## Finding the pressure that gives ZnS (R3m) a chosen mean nearest-neighbour distance

Which pressure gives ZnS (R3m) a mean nearest-neighbour distance of 2.2768 Å, within 0.0050 Å? To find out, we calculate the mean nearest-neighbour distance with PET-OMat-S+D3(BJ) in UPET at several settings. Only the settings 0, 3, 6 and 12 GPa are open to calculation, and no values in between can be tried.

At 0 GPa, the starting point, the result is 2.3290 Å.

So far the value is too high. Physics gives a clear hint here: pressure usually brings the atoms closer together. Following that hint, we move to 6 GPa and obtain 2.2769 Å. This result lies within the tolerance, which completes the search.